For ZrN (rock salt), the share of Zr replaced by In is to be found at which the bulk modulus equals 202 GPa within 4 GPa. To this end, a series of calculations is performed in Quantum ESPRESSO with PBEsol. Runs were possible at 0, 25, 50, 75 and 100 % only, and the discussion below is confined to these settings.

A first run is made at 75 %, yielding 183 GPa. Because the value is too low and one run does not show which way to move, a second setting, 100 %, is tried. The result there is 180 GPa. As the last step proved to be in the wrong direction, the search turns to 50 %, on the other side, where the value is 200 GPa. The result agrees with the target of 202 GPa to within the tolerance, so no further runs are required.